Among 9 films with (10-10) faces, we look for one whose surface energy is 1.984 J/m², give or take 0.060 J/m², using PBEsol in CP2K to calculate one candidate after another.

Earlier calculations give the mean nearest-neighbour distance of each candidate, as listed below.

| candidate | crystal structure | film | mean nearest-neighbour distance (Å) |
|---|---|---|---|
| CdPbSe2(10-10) | P6_3mc | 7.3 Å | 2.707 |
| WN(10-10) | wurtzite | 7.5 Å | 1.967 |
| Sc5AlN6(10-10) | P31m | 5.4 Å | 2.017 |
| YAl2N3(10-10) | P-3m1 | 13.4 Å | 1.949 |
| VP(10-10) | NiAs type | 10.7 Å | 2.337 |
| NbN(10-10) | NiAs type | 10.2 Å | 2.163 |
| RhPb(10-10) | P6/mmm | 6.5 Å | 2.743 |
| WB2(10-10) | P6_3/mmc | 5.0 Å | 1.808 |
| Nb2CN(10-10) | P-3m1 | 10.4 Å | 2.167 |

Among films with (10-10) faces, a larger mean nearest-neighbour distance has mostly gone with a lower surface energy in earlier results, and the search uses this to pick candidates.

For WB2(10-10), the first candidate, the result is 3.184 J/m². That is too high, so the next candidate should have a larger mean nearest-neighbour distance: Nb2CN(10-10), at 2.167 Å. It gives 2.667 J/m². A linear estimate from the last two results points to a mean nearest-neighbour distance near 2.641 Å. The closest remaining candidate is CdPbSe2(10-10), with 2.707 Å, and its result is 0.165 J/m². A straight-line estimate from the last two runs calls for a mean nearest-neighbour distance of around 2.314 Å. Next comes VP(10-10), the nearest remaining candidate at 2.337 Å, which gives 1.959 J/m². VP(10-10) gives 1.959 J/m², close enough to 1.984 J/m², and the search is complete after four runs.